Out of 13 crystals of four elements, I looked for one with a minimum direct gap of 1.42 eV, within 0.10 eV. Each candidate was calculated in turn using LDA in VASP. Prior to the calculations reported here, each structure was relaxed with r2SCAN+rVV10. The following table lists the known mean atomic mass of each candidate.

| candidate | mean atomic mass (u) |
|---|---|
| W2Mo2TeSe7 (Cm) | 103.33 |
| GeSnPb2F8 (P4mm) | 63.14 |
| TaPb2BiO6 (Pmm2) | 90.03 |
| MgCdPb2O4 (I4mm) | 76.89 |
| WMoSeS3 (Pm) | 75.82 |
| Ca2GeSnF8 (P4mm) | 35.29 |
| CuCNO (Cm) | 26.39 |
| InB2PN2 (Amm2) | 32.57 |
| Sr2TaBiO6 (Pmm2) | 66.12 |
| Ca2TaBiO6 (Pmm2) | 56.61 |
| Sr2GeSnF8 (P4mm) | 43.21 |
| GeBiSbTe4 (Cm) | 130.54 |
| NaCNO (Cm) | 16.25 |

The choice of candidates was guided by earlier results for crystals of four elements, in which a higher mean atomic mass is mostly accompanied by a smaller minimum direct gap.

1. For the first candidate, Ca2GeSnF8, the minimum direct gap is 3.70 eV.
2. As this is too high, a crystal with a higher mean atomic mass was needed, and TaPb2BiO6, at 90.03 u, gives 1.45 eV.

This lies close enough to the target of 1.42 eV, so the search ended with this crystal after two runs.